# Setting the biaxial strain in the (001) plane for a given effective hole mass of K2CuSb (Cmcm)

For K2CuSb (Cmcm), the biaxial strain in the (001) plane is to be found at which the effective hole mass comes to 1.342 mₑ, with a tolerance of 0.004 mₑ. The runs are done with r2SCAN in VASP. Runs may be carried out at -2, -1, 0, +1 and +2 %, and at no other settings.

At 0 %, a value of 1.393 mₑ is found in the first run. This is too high, and with one run it is not yet known which way to go. A second run is made at -1 %, giving 1.369 mₑ.

About -2.1 % is obtained as a linear estimate from the last two runs. -2 % is the nearest setting available, and 1.339 mₑ is found there. With this, the target of 1.342 mₑ is met within the tolerance, and the search is ended.